For BaCaGa4O8 (Imm2), which biaxial strain in the (001) plane gives a volume per atom of 13.996 Å³, within 0.020 Å³? Each run is a PBEsol calculation in VASP. The calculations can be done at -1, 0, +1 and +2 % and at no other setting.

Start at 0 %. Result: 13.830 Å³. Because stretching a crystal usually gives it more volume and the current value is too low, the next setting to try is +1 %. This yields 13.998 Å³. The target was 13.996 Å³. This result is within the tolerance, so the search ends.